For CrBr3 (single layer), the biaxial strain in its plane that brings the electron affinity to 4.76 eV within 0.01 eV was sought through calculations with HSE06 in Quantum ESPRESSO. The geometries were taken from an earlier relaxation with PBE. Results can be obtained at 0, +0.5, +1 and +1.5 %, and at no other settings.

At 0 %, the first calculation yielded 4.64 eV. With the first run placed at the end of the range and its value found to be too low, the settings on one side were excluded. The calculation at +1 % followed and gave 4.72 eV. According to a straight line through the two latest results, the target lies at about +1.50 %. At +1.5 %, the nearest possible setting, 4.76 eV was obtained. As this falls within the tolerance, no further settings were examined.

In the following table, each run is listed in the order of its execution.

```
strain (%)  electron affinity (eV)
0                             4.64
1                             4.72
1.5                           4.76
```